Selecting a crystal by transverse speed of sound among crystals of space group P-4m2

Among 8 crystals of space group P-4m2, a crystal with a transverse speed of sound of 1.741 km/s, within 0.070 km/s, is sought. Each transverse speed of sound comes from a SevenNet-0 calculation in SevenNet 0.13.0, done one candidate after another.

From earlier calculations, the mean nearest-neighbour distance is known for every candidate:

| candidate | mean nearest-neighbour distance (Å) |
|---|---|
| Zr2HfTiSe8 | 2.732 |
| B2AsP | 2.009 |
| Ga2AsP | 2.416 |
| In2AsP | 2.604 |
| MgZnCd2O4 | 2.069 |
| CuPTe2 | 2.601 |
| Al2AsP | 2.410 |
| InBN2 | 1.801 |

Earlier results for crystals of space group P-4m2 show that those with a larger mean nearest-neighbour distance mostly have a lower transverse speed of sound, and this guides the choice. Starting with B2AsP, the transverse speed of sound comes out as 3.800 km/s. Too high. Next comes Zr2HfTiSe8, whose mean nearest-neighbour distance is larger at 2.732 Å, and it gives 1.698 km/s. The search is complete, since this crystal's result is within the tolerance.